The question is at which thickness of a film with (10-10) faces the band gap of MgTe (wurtzite) reaches 2.43 eV, within 0.01 eV. I answered it with PBE+D3(BJ) calculations in GPAW. The geometries come from a prior relaxation with PBE. The setup allows runs at 4, 8, 12 and 16 Å and at no other settings.

The first setting is 4 Å. The result is 2.86 eV.

With the first run at the limit of the range giving a value that was too high, every remaining setting lies on one side of it. Next in line was 12 Å, which gave 2.43 eV.

That is close enough to 2.43 eV, so no further runs are needed.